The aim is to find the biaxial strain in the (0001) plane that brings the in-plane stress of WPb2 (P6_222) to 1.56 GPa, with a tolerance of 0.30 GPa. Runs were done with PET-MAD-S 1.6 in UPET 0.3.1. Only a fixed set of settings can be used for the runs, namely -2, -1, +1 and +2 %.

At +2 %, a value of 2.22 GPa is obtained. The value so far is too high. Since more stretching needs more tensile stress, the next run uses +1 %, which gives 1.48 GPa. With this, the tolerance is satisfied and the search was stopped. An interpolation between the calculated points places exactly 1.56 GPa at roughly +1.11 %.